At what strain along [001] under uniaxial stress does the uniaxial stress of In4AsN3 (P-43m) reach 1.109 GPa, within 0.100 GPa? Calculations with PBE in VASP were used to find out. Bear in mind that we can only look at -1.5, -0.75, +0.75 and +1.5 %, since those are the settings for which runs can be done here.

The first run, at -1.5 %, gives -0.926 GPa.

The value so far is too low. Since more stretching needs more tensile stress, the next setting to try is +0.75 %, which gives 0.494 GPa.

A straight line through the last two runs reaches the target at about +1.72 %. The nearest available setting is +1.5 %, which gives 1.044 GPa.

This is within the tolerance of the target, so the search stops here after three runs.